### Crystals that contain yttrium screened by maximum zone-centre phonon frequency without LO shift

The question was which of 11 crystals that contain yttrium had a maximum zone-centre phonon frequency without LO shift of 689 cm⁻¹, within 20 cm⁻¹. It was answered by PET-OMat-S calculations in UPET 0.3.1, one candidate after another. For each candidate, the volume per atom from earlier calculations is given here.

| candidate | volume per atom (Å³) |
|---|---|
| YAlN2 (P4/mmm) | 12.2 |
| LaYV2O6 (P4/mmm) | 12.1 |
| YHf2Nb (Pmm2) | 23.1 |
| YAlIn2N4 (Pm) | 15.2 |
| YGaInP3 (C2/m) | 20.8 |
| Y2Sc2BN5 (R3m) | 11.6 |
| Y3Al2InN6 (P31m) | 15.2 |
| YNi2GeB2 (I4/mmm) | 13.4 |
| Y4Sc2GaInN8 (Pm) | 13.1 |
| Y3Sc4N7 (Cm) | 13.0 |
| YGaPt (P-62m) | 19.9 |

Candidates were chosen using a trend seen in earlier results for crystals that contain yttrium, where a larger volume per atom mostly came with a lower maximum zone-centre phonon frequency without LO shift.

The first candidate was YGaInP3, with a maximum zone-centre phonon frequency without LO shift of 319 cm⁻¹. The value fell short of the target, so the search moved to a smaller volume per atom, taking YNi2GeB2 (13.4 Å³). It gave 522 cm⁻¹. Since the value was too low, LaYV2O6 was calculated next, as its volume per atom of 12.1 Å³ was smaller. The result was 736 cm⁻¹. A straight line through the last two results put the target at a volume per atom of about 12.4 Å³. Of the crystals left, YAlN2 came nearest (12.2 Å³), and it gave 609 cm⁻¹. No crystal was found. Over four runs, the computed values, together with the search rule, narrowed the expected volume per atom to the range from 12.1 Å³ to 12.2 Å³. No untried candidate lay in this range. The closest computed value was 736 cm⁻¹, for LaYV2O6.